Selecting among crystals of space group R-3m that contain carbon by basal-plane Drude plasma energy

This section looks for one among 10 crystals of space group R-3m that contain carbon with a basal-plane Drude plasma energy of 4.847 eV, within 0.070 eV. Candidates are calculated one at a time with PBEsol in the unnamed code. Below, the Fermi velocity of each candidate is given. All values stem from earlier calculations.

| candidate | mean Fermi velocity (×10⁵ m/s) |
|---|---|
| TiTaC2 | 6.818 |
| Hf2InC | 6.198 |
| Nb2AlC | 4.156 |
| TiNbC2 | 6.214 |
| TiVC2 | 4.189 |
| Ti2GaC | 4.283 |
| TaVC2 | 4.979 |
| HfTiC2 | 5.700 |
| Nb2GaC | 4.879 |
| HfTaC2 | 7.494 |

For crystals of space group R-3m that contain carbon, a higher Fermi velocity mostly goes with a higher basal-plane Drude plasma energy. The search uses this as a guide.

TaVC2 is the first candidate. Its basal-plane Drude plasma energy is 5.638 eV. Since this is too high, TiVC2 is chosen next. Its Fermi velocity, 4.189 ×10⁵ m/s, is lower. It gives 4.694 eV. On a straight line through the last two points, the target lies at a Fermi velocity of about 4.317 ×10⁵ m/s. Ti2GaC, with 4.283 ×10⁵ m/s, is nearest among those left. Its result is 4.428 eV. The result for Ti2GaC moved away from the target. This goes against the rule of thumb. So the Fermi velocity is not all that counts. The search goes on. Since the result is below the target, I picked Nb2GaC, whose Fermi velocity is higher, at 4.879 ×10⁵ m/s. It came out at 4.894 eV. This crystal is the one sought. The search took four runs.